The question is which of 9 crystals of two elements has a Debye temperature equal to 367.93 K to within 10.00 K. Candidates are calculated one after another with HSE06, using the unnamed plane-wave code.

Earlier calculations give the following values of mean nearest-neighbour distance for the candidates.

```
candidate  structure  mean nearest-neighbour distance (Å)
SrO        NiAs type                                2.567
Mo3Ge          Pm-3n                                2.528
VMo3            Immm                                2.675
Cu2Ir      CdI2 type                                2.579
VPt2            Immm                                2.683
NiMo3          Pm-3n                                2.488
Au4W            I4/m                                2.816
Al2Ru           Cmcm                                2.553
PtPb2       fluorite                                2.917
```

The choice is guided by earlier results for crystals of two elements: in these, the Debye temperature is mostly lower where the mean nearest-neighbour distance is larger.

The first candidate is Al2Ru. Its Debye temperature is 550.29 K. The value is too high. VPt2, with its larger mean nearest-neighbour distance of 2.683 Å, is calculated next and yields 366.43 K. This crystal meets the criterion, which concludes the search.